The task is to find the biaxial strain in the (0001) plane at which the mean nearest-neighbour distance of GaPb3 (P6_3/mmc) reaches 3.446 Å, within 0.001 Å. Calculations with PBE in VASP answer it. Only 0, +1, +2 and +3 % can be used. Other settings are not available for runs.

A first calculation at 0 % gives 3.390 Å. The value so far is too low. It is known that stretching a crystal usually moves its atoms apart. The next setting is therefore +2 %. It gives 3.444 Å. The last step closed part of the gap. Going further, to +3 %, gives 3.451 Å. The target, 3.446 Å, sits between two neighbouring settings. These are +2 % and +3 %. Each result is outside the tolerance. +2 % gives the nearer value, 3.444 Å. Interpolating between them gives roughly +2.3 %.

The table lists all runs described above. They appear in the order they were made.

```
strain (%)	mean nearest-neighbour distance (Å)
0	3.390
2	3.444
3	3.451
```